For W (bcc), find the pressure at which the product of resistivity and mean free path comes to 7.979 ×10⁻¹⁶ Ω m² within 0.030 ×10⁻¹⁶ Ω m². Each run is a calculation with PBE+rVV10L in VASP 6.6.1. Results can be obtained for 0, 4, 8, 12 and 16 GPa, and for no other settings.

A first calculation at 0 GPa yields 8.390 ×10⁻¹⁶ Ω m². At the outermost setting the value was already too high. The remaining settings therefore all lie on one side, and 8 GPa comes next, giving 8.041 ×10⁻¹⁶ Ω m².

Not far enough yet, so the search continues past the last setting to 12 GPa, with 7.890 ×10⁻¹⁶ Ω m². Neither 8 GPa nor 12 GPa gives a result within the tolerance, although the target of 7.979 ×10⁻¹⁶ Ω m² lies between them and no setting exists in between. The nearer one is 8 GPa, which gives 8.041 ×10⁻¹⁶ Ω m². Interpolating linearly, the target would be reached at about 9.6 GPa.

For reference, here are all the runs in the sequence in which they were made.

```
pressure (GPa),resistivity × mean free path (×10⁻¹⁶ Ω m²)
0,8.390
8,8.041
12,7.890
```